The question was which shear strain between [110] and [001] gave Mg4TiSnO8 (F-43m) a minimum direct gap of 4.69 eV, within 0.01 eV. It was answered with calculations using HSE06 in VASP. These calculations started from structures that had already been relaxed with r2SCAN. The workflow allowed runs at 0, +1.5, +3 and +4.5 % and at no other settings.

The search began at 0 %, which gave 4.78 eV. A value that was too high came from the first run, which had used the setting at the end of the range. The search therefore continued with +3 % on the only side left, and this run gave 4.67 eV. Because the target lay between the results for 0 % and +3 %, the search continued at +1.5 %. This gave 4.73 eV. The search ended without a setting that met the tolerance. The target of 4.69 eV lay between the results for the neighbouring settings +1.5 % and +3 %, but neither was close enough. The closer of the two was +3 %, with 4.67 eV. A straight line between the two results reached the target at about +2.5 %.